## Search among crystals of space group Pm that contain selenium for a wanted effective hole mass

The aim is to identify, among 9 crystals of space group Pm that contain selenium, one with an effective hole mass of 0.152 mₑ (within 0.030 mₑ), calculating candidates one after another with PBE+D3(BJ) in GPAW 26.7.0.

For reference, the table below lists the minimum direct gap of all candidates, taken from earlier calculations.

```
candidate	minimum direct gap (eV)
Ta2Re2Se3S5	1.24
ZrHf3Se4S4	0.63
Sb4Se3SI4	1.39
Mo4Te2Se5S	1.00
GaInSe2	0.48
Bi4Te3Se2S	0.60
W4Se7S	1.08
WMo3Se4S4	1.15
Mo4Se5S3	1.14
```

Earlier results for crystals of space group Pm that contain selenium show that those with a larger minimum direct gap mostly have a larger effective hole mass. This trend guided the choice of candidates.

Calculation starts with ZrHf3Se4S4, which gives 0.719 mₑ.

Too high. A crystal with a smaller minimum direct gap is chosen, GaInSe2 (0.48 eV), and gives 0.151 mₑ.

This matches 0.152 mₑ within the tolerance, and the search ends with this crystal.